Here I looked for the pressure that gives Al2SbP (P3m1) a mean nearest-neighbour distance of 2.436 Å, allowing a deviation of 0.001 Å. All runs used r2SCAN+D4 in VASP 6.6.1. Keep in mind that we can only run the calculations at 0, 0.5, 1 and 2 GPa, so the answer has to be one of those settings.

A first run at 0 GPa gives 2.446 Å.

The current result is too high, and pressure usually brings the atoms closer together. Putting those two together, the next setting to try was 0.5 GPa. It gave 2.441 Å.

A linear estimate from the last two runs suggests 1.00 GPa. I ran the nearest available setting, 1 GPa, and got 2.436 Å.

That is within the tolerance, so the search stops here.